**Screening crystals of space group P3m1 that contain antimony for a target Debye temperature**

Among 9 crystals of space group P3m1 that contain antimony, the one with a Debye temperature of 285 K, within 7 K, was sought by calculating one candidate after another with PBEsol in GPAW. Earlier calculations give the mean nearest-neighbour distance of every candidate, and these values are collected in the following table.

| candidate | mean nearest-neighbour distance (Å) |
|---|---|
| AlGa2Sb2As | 2.56 |
| Al3SbAs2 | 2.49 |
| Al3SbP2 | 2.41 |
| NaLi5Sb2 | 2.76 |
| InAlSb2 | 2.70 |
| AlIn2SbAs2 | 2.58 |
| B3SbAsP | 2.04 |
| AlIn3Sb4 | 2.75 |
| GaAlSb2 | 2.65 |

Since earlier results for crystals of space group P3m1 that contain antimony mostly pair a larger mean nearest-neighbour distance with a lower Debye temperature, candidates were chosen with this in mind. For AlIn2SbAs2, the first candidate, the calculated Debye temperature is 244 K. The value is too low, which points to a crystal with a smaller mean nearest-neighbour distance, and Al3SbAs2, whose mean nearest-neighbour distance is 2.49 Å, yields 339 K. From a straight line through the last two results, the target should lie at a mean nearest-neighbour distance of about 2.54 Å. Among the remaining crystals, AlGa2Sb2As, at 2.56 Å, is closest and gives 276 K. No untried candidate lies in the range where the search now points. The results so far, read together with the guiding rule, indicate a mean nearest-neighbour distance between 2.49 Å and 2.56 Å for the wanted crystal, and every candidate not yet computed lies outside it. The search therefore concludes here, with AlGa2Sb2As at 276 K as the closest result.